The question addressed here is which pressure gives SrTiO3 (cubic perovskite) a minimum direct gap of 2.27 eV, to within 0.01 eV. Runs are carried out with rev-vdW-DF2 in CP2K 2026.2. Only the settings 0, 5, 10 and 20 GPa are available for these runs.

The first run, at 0 GPa, gives 2.17 eV. Next is 10 GPa, which gives 2.23 eV. It was chosen because the first run, at an extreme of the range, gave a value below the target, so only one side of the range was left to search. On a linear estimate from the two most recent runs, the target lies near 16.7 GPa. A run at 20 GPa, the nearest available setting, gives 2.27 eV. The search therefore stops at 20 GPa, where the value of 2.27 eV meets the target of 2.27 eV. In all, three runs were needed.